Calculations with r2SCAN in VASP are used to find the thickness of a film with (001) faces at which the minimum direct gap of SiO2 (P4_12_12) comes to 4.17 eV, allowing a deviation of 0.01 eV. Before these calculations, the structures were relaxed with a different method, PBEsol. Only the settings 5.3, 7, 8.8 and 10.6 Å are accessible to calculation.

The search begins at 8.8 Å, where the value obtained is 4.24 eV. As the result is too high and its dependence on the setting is not yet known, a second run is carried out at 5.3 Å. The value obtained is 4.01 eV. As 5.3 Å and 8.8 Å give results on opposite sides of the target, the next run is placed between them, at 7 Å. Its result is 4.17 eV. This value lies within the tolerance, so no further runs are needed.